Strain normal to the plane of MoSe2 (R3m) as a function of biaxial strain in the (0001) plane

Calculations with PBE+D3(BJ) in VASP 6.6.1 are used to find the biaxial strain in the (0001) plane that gives MoSe2 (R3m) a strain normal to the plane of -0.4 %, with a tolerance of 0.1 %. Runs are available at -1.5, -0.75, +0.75 and +1.5 % and at no intermediate or further settings.

The run at -0.75 % is the first and gives 0.5 %. It is known that a crystal that is stretched in a plane usually gets thinner across it. With the current value too high, this points to +0.75 % as the next setting. The run gave -0.5 %. The result is within the tolerance, which ends the search. In total, two runs were needed. By interpolation between the runs, the value -0.4 % corresponds to about +0.600 %.